### Pressure required for a given band gap of MgZn2Cd2S5 (R3m)

Target: a band gap of 1.722 eV for MgZn2Cd2S5 (R3m), within 0.010 eV. Variable: pressure. Method: PBE in the unnamed code. Only the settings 0, 2, 4 and 6 GPa are accessible to the calculations.

The search starts at 4 GPa, which gives 1.668 eV. Since the value is too low and its dependence on the setting is not yet known, a second run is made at 6 GPa. It gives 1.729 eV.

This meets the target of 1.722 eV: at 6 GPa the value is 1.729 eV. The search took two runs. By interpolation, the value would equal 1.722 eV exactly at about 5.77 GPa.